Which of 8 crystals that contain indium has a band gap of 1.24 eV, within 0.10 eV? The band gap is calculated for one candidate at a time, with PBEsol in the unnamed code. Each candidate has a known volume per atom from earlier calculations. See the table.

| candidate | structure | volume per atom (Å³) |
|---|---|---|
| Y2ScInN4 | Cm | 13.130 |
| LaLuIn2O6 | I-42m | 13.300 |
| Al5InP6 | P31m | 21.175 |
| MgIn2O4 | spinel | 12.806 |
| Li2GaInO4 | C2/m | 9.935 |
| Li2ScInO4 | I-4m2 | 10.468 |
| BaIn2 | P4/nmm | 33.182 |
| Ba4Mg2In2Si3Ge | Fmm2 | 29.776 |

Earlier results for crystals that contain indium show that a larger volume per atom mostly goes with a smaller band gap. We use this to choose.

First candidate: Li2ScInO4. Result: 2.98 eV.

That is too high. So a crystal with a larger volume per atom is next: Al5InP6, with 21.175 Å³. It gives 1.75 eV.

Too high. Next is Ba4Mg2In2Si3Ge, whose volume per atom is larger (29.776 Å³). The result is 0.00 eV.

Answer: none. After three runs, the wanted volume per atom should fall between 21.175 Å³ and 29.776 Å³. None of the remaining candidates has a volume per atom in that interval. The nearest result was Al5InP6's, at 1.75 eV.